Target for ZnHgI4 (P-4m2): a volume per atom of 35.84 Å³, within 0.02 Å³. I change the strain along [100] under uniaxial stress and calculate each setting with LDA in SIESTA 5.4.2. For this, I am restricted to runs at -2.4, -1.6, -0.8 and 0 %.

The first run, at -1.6 %, gives 35.70 Å³. So far the result is too low. I know that stretching a crystal usually gives it more volume, so the next setting to try was 0 %. It gave 35.95 Å³.

A straight line through the last two runs reaches the target at about -0.70 %. The nearest setting available is -0.8 %, which gives 35.83 Å³. That matches 35.84 Å³ within tolerance. Done.